## Finding the pressure that gives CdPbTe2 (I4/mcm) a target mean nearest-neighbour distance

The task is to find the pressure at which CdPbTe2 (I4/mcm) has a mean nearest-neighbour distance of 2.994 Å, within 0.003 Å. Calculations with PBE in GPAW provide the answer. Only the settings 0, 1.5, 3 and 4.5 GPa are available for runs.

A first calculation at 0 GPa gives 3.040 Å. So far the result is too high. We know that pressure usually brings the atoms closer together. This tells us which side to search, and the next run uses 1.5 GPa, which gives 3.016 Å.

The last two runs, joined by a straight line, suggest about 2.9 GPa. The closest available choice is 3 GPa, and it yields 2.996 Å. This lies within the tolerance, so the search stops.